Target: an ionisation energy of 7.1 eV, within 0.1 eV, for one of 10 films that contain titanium. Calculations are done one at a time with LDA in VASP. Each candidate already has a calculated mean nearest-neighbour distance. These are:

```
candidate        crystal structure                    film  mean nearest-neighbour distance (Å)
Hf3Ti2O10(100)                   –  9 Å, Ti at the surface                                1.962
Sr2TiSnO6(100)                I4/m                   5.5 Å                                1.990
TiO2(001)                 P4_2/mnm                   5.8 Å                                1.786
Sr2HfTiO6(100)                I4/m                   8.3 Å                                2.023
MgTi2O5(001)                  Cmcm                   4.9 Å                                1.801
TiSnO4(100)                  I-4m2                   7.6 Å                                1.903
HfTiO4(100)                P-42_1m                   9.3 Å                                1.880
Ti2Ni2SiGe(100)             Pmn2_1                   3.6 Å                                2.305
TiZnMoO6(010)                   Cm                   5.5 Å                                1.812
ZrTiO4(100)                  I-4m2                   7.7 Å                                1.897
```

Choice of candidate uses a trend from earlier results: among films that contain titanium, those with a larger mean nearest-neighbour distance mostly have a lower ionisation energy.

First candidate: Hf3Ti2O10(100), with an ionisation energy of 6.1 eV. The result is below target. Next comes MgTi2O5(001), whose mean nearest-neighbour distance is smaller at 1.801 Å, and it gives 6.2 eV. The result lies below the target. The next candidate therefore has a smaller mean nearest-neighbour distance: TiO2(001), at 1.786 Å, which gives 7.1 eV. This crystal fits the target, and the search ends after three runs.